# Screening crystals of three elements by maximum zone-centre phonon frequency without LO shift

Of 10 crystals of three elements, I want the one whose maximum zone-centre phonon frequency without LO shift is 219.7 cm⁻¹, within 20.0 cm⁻¹. Calculations with PBEsol in VASP 6.6.1 are done for one candidate at a time.

The mean atomic mass of each candidate is already known and is listed below.

```
candidate         structure  mean atomic mass (u)
KAsF6                   R-3                  28.5
Al4AsP3                Amm2                  34.5
In6As5P                P3m1                  91.2
KSnAs                P6_3mc                  77.6
AlGa4Sb5              I-4m2                  91.5
GaB2P3                 P3m1                  30.7
Zr3GeO8               P-4m2                  39.5
NbSnO3     cubic perovskite                  51.9
LiAuTe                 Cmcm                 110.5
Na3NbS4               P-43m                  36.3
```

For crystals of three elements, earlier results suggest that a higher mean atomic mass mostly goes with a lower maximum zone-centre phonon frequency without LO shift, and the choice of candidates follows this.

The first candidate is Al4AsP3, and its maximum zone-centre phonon frequency without LO shift comes out as 425.9 cm⁻¹. Above target. The next choice is KSnAs, with a higher mean atomic mass of 77.6 u, giving 216.1 cm⁻¹. So this is the crystal that fits the target of 219.7 cm⁻¹. The search ends after two runs.